The aim was to find the biaxial strain in the (001) plane for which the volume per atom of Mn6NiPtN2 (P4/mmm) equals 10.491 Å³ to within 0.040 Å³. To this end, r2SCAN+rVV10 calculations were run with the unnamed plane-wave code. The accessible settings are restricted to -2.4, -1.2, 0, +1.2 and +2.4 %, and no runs are possible at any other value.

The search was started at 0 %. The result was 10.106 Å³. So far the result is too low. It is known that stretching a crystal usually gives it more volume. Accordingly, +1.2 % is chosen as the next setting, and 10.292 Å³ is obtained. Drawing a straight line through the last two points yields about +2.5 % for the target. The next run was therefore performed at +2.4 %, giving 10.481 Å³. This lies within the tolerance, and the search is ended.

In the table below, each run described above is given in the order of execution.

| strain (%) | volume per atom (Å³) |
|---|---|
| 0 | 10.106 |
| 1.2 | 10.292 |
| 2.4 | 10.481 |